Calculations in the unnamed plane-wave code with PBEsol are used here. They should find the biaxial strain in the (001) plane at which Ta (bcc) reaches a mean nearest-neighbour distance of 2.838 Å, within 0.001 Å. Each run must use one of the listed settings. These are -1, -0.5, 0, +0.5 and +1 %.

Run one is at 0 %. It yields 2.842 Å. We know that stretching a crystal usually moves its atoms apart. The current value is too high. This points to -0.5 % as the next setting. The result is 2.838 Å. That is close enough to 2.838 Å. The search stops after two runs.